Dependence of the volume per atom of TiSi2C3 (P3m1) on biaxial strain in the (0001) plane

Calculations with PET-OMat-S in UPET 0.3.1 are used to find the biaxial strain in the (0001) plane at which TiSi2C3 (P3m1) has a volume per atom of 11.698 Å³, within 0.030 Å³. Runs are restricted to -1.5, -0.75, 0, +0.75 and +1.5 %.

The first run, at -1.5 %, gives 11.159 Å³. The value obtained so far is too low. Since stretching a crystal usually gives it more volume, 0 % was run next, and 11.437 Å³ was obtained. The last two runs, joined by a straight line, point to about +1.41 %. The nearest setting that can be used is +1.5 %, where 11.710 Å³ is found. The target of 11.698 Å³ is thereby met within the tolerance. No further runs are needed.